The question addressed here is which biaxial strain in the (001) plane gives TiO2 (C2/m) a band gap of 2.79 eV, with a tolerance of 0.01 eV. The answer is obtained from PBE calculations in Quantum ESPRESSO. Calculations are available only at the following settings: -1.6, -0.8, 0, +0.8 and +1.6 %.

Starting at 0 %, the value obtained is 2.75 eV.

As the value is too low and its dependence on the setting is not yet known, the next run is made at +1.6 %, with the result 2.69 eV.

A linear estimate based on the last two results places the target near −1.07 %. The run is made at the closest available setting, −0.8 %, and yields 2.79 eV.

This result is within the tolerance, and the search ends after three runs.